## Searching crystals that contain barium for a target transverse speed of sound

One at a time, 14 crystals that contain barium are calculated with SevenNet-l3i5 in SevenNet until one reaches a transverse speed of sound of 1.6 km/s, within 0.1 km/s.

The mean nearest-neighbour distance of every candidate is known from earlier calculations:

```
candidate,mean nearest-neighbour distance (Å)
Ba2GePbO6 (P4/mmm),2.18
Ba3SrZr4O12 (Pm),2.25
BaSr2HfTi2O9 (P-3m1),2.16
Ba2GaSbO6 (P4/mmm),2.17
BaSr2Ti3O9 (P-3m1),2.15
BaFe2AsP (I4mm),2.46
BaZrAl2O6 (P4/mmm),2.02
BaMg2Bi2 (P-3m1),3.11
BaCaH4 (Pmn2_1),2.39
BaCoCuAs2 (I-4m2),2.60
BaNa2CdSb2 (Pmc2_1),3.15
Ba2CuSe3 (P-6),2.61
Ba2CoNiSe4 (P4mm),2.64
Ba2SrNb3O9 (P-3m1),2.23
```

In earlier results for crystals that contain barium, those with a larger mean nearest-neighbour distance mostly have a lower transverse speed of sound. The choice of candidate follows this trend. The first candidate is BaMg2Bi2, with a transverse speed of sound of 1.3 km/s. A smaller mean nearest-neighbour distance should raise the result, so Ba2CoNiSe4 (2.64 Å) follows and gives 1.7 km/s. That matches the target of 1.6 km/s, so this is the crystal sought. The search ends after two runs.